# Setting the electron mean free path at 300 K of AlRh (CsCl type) through the choice of pressure

Which pressure gives AlRh (CsCl type) an electron mean free path at 300 K of 58.8 nm, within 0.3 nm? Runs with PBEsol in the unnamed plane-wave code settle it. Calculations are limited to the settings 0, 1.5, 3, 4.5 and 6 GPa.

A first calculation at 0 GPa yields 56.0 nm. With the starting setting at one end of the range giving too low a value, all remaining candidates lie on one side. Running 3 GPa gives 58.6 nm. That meets the target 58.8 nm within the tolerance. Search complete after two runs.